Here 12 crystals that contain palladium are searched for a density of 5.4 g/cm³, within 0.3 g/cm³, with one candidate at a time calculated by PBEsol in VASP.

The table below lists the mean atomic mass, already known, for each candidate.

```
candidate,mean atomic mass (u)
Na2PdH4 (I4/mmm),22
PdIrSi2 (P4/mmm),89
LiAl2HgPd4 (R-3m),86
HfCoPdSi2 (I-4m2),80
MgPdF4 (Cmmm),34
PdSiAs (half-Heusler),70
Ta2PdO6 (P4_2/mnm),63
PdIr2RuGe4 (Pm),110
Pd2As (P-62m),96
Co3Pd (Cmmm),71
NiPd2Si6 (Immm),49
NiAgPdSn (P4/nmm),98
```

For crystals that contain palladium, earlier results indicate that the density is mostly higher where the mean atomic mass is higher. The search uses this as a guide. For PdIr2RuGe4, the first candidate, the result is 12.0 g/cm³. Next, because the value is too high, comes NiPd2Si6, whose mean atomic mass of 49 u is lower. Its result is 5.5 g/cm³. Since this is within the tolerance of the target value, this crystal is the one that was looked for, found after two runs.